Finding the biaxial strain in the (0001) plane at which Si5Ge2Sn (P3m1) reaches the wanted density

At what biaxial strain in the (0001) plane does the density of Si5Ge2Sn (P3m1) come to 3.83 g/cm³, within 0.01 g/cm³? The runs below, done with PBEsol in VASP 6.6.1, answer this. Keep in mind that we can run it at -1.6, -0.8, 0, +0.8 and +1.6 %, and at no other setting.

I started at 0 %, which gave 3.79 g/cm³.

Up to now the value is too low. It is known that stretching a crystal usually lowers its density. Following that, the search moves on to -0.8 %, where the result is 3.83 g/cm³. This result is close enough to 3.83 g/cm³, so no further runs are needed. The search took two runs in total.